Objective: find the biaxial strain in the (0001) plane at which the band gap of Ga3InSe4 (P3m1) reaches 0.32 eV within 0.03 eV. Each run is a PBE+D3(BJ) calculation in CP2K. Runs are available only at the following settings: -2, -1, 0 and +1 %.

At 0 %, the calculated value is 0.51 eV. Since the value exceeds the target and a single point gives no slope, a run at -1 % follows. Result: 0.73 eV. From a linear estimate the target lies at about +0.9 %. At +1 %, the nearest available setting, the value is 0.30 eV. This meets the target within the tolerance, which concludes the search.